# Looking through crystals that contain vanadium for the required bulk modulus

I have 13 crystals that contain vanadium to choose from, and I want one with a bulk modulus of 308 GPa within 9 GPa. I compute the bulk modulus for one candidate at a time, with PET-OMat-S in UPET.

Before choosing, I collected the formation energy of each candidate from earlier calculations, as shown in the following table.

```
candidate	formation energy (eV/atom)
VFeBi (half-Heusler)	0.236
VMnN (I4_1md)	-0.574
VGaCu2Se4 (I-4)	-0.399
ScV2BrN2 (P-6m2)	-0.961
NbV2Ga (Ama2)	-0.141
TiVN2 (P4/mmm)	-1.391
V4CN3 (Pm-3m)	-0.895
Ta3V3Sb2 (Pmm2)	-0.081
V3Ir4W (Imm2)	-0.421
V2Zn5In (C222)	0.156
TiVCN (P3m1)	-0.781
Nb2VSi5Ge (I4mm)	-0.355
Nb4VN5 (P-6m2)	-1.122
```

I used a trend from earlier results for crystals that contain vanadium. Those with a higher formation energy mostly have a lower bulk modulus.

The first candidate is VFeBi, with a bulk modulus of 144 GPa.

The value is below the target. I therefore chose TiVCN, with its lower formation energy of -0.781 eV/atom, and got 274 GPa.

A straight line through the last two results puts the target at a formation energy of about -1.047 eV/atom. Of the remaining candidates, Nb4VN5 comes nearest (-1.122 eV/atom), and it gives 315 GPa.

I therefore ended the search here, since this is the crystal I set out to find.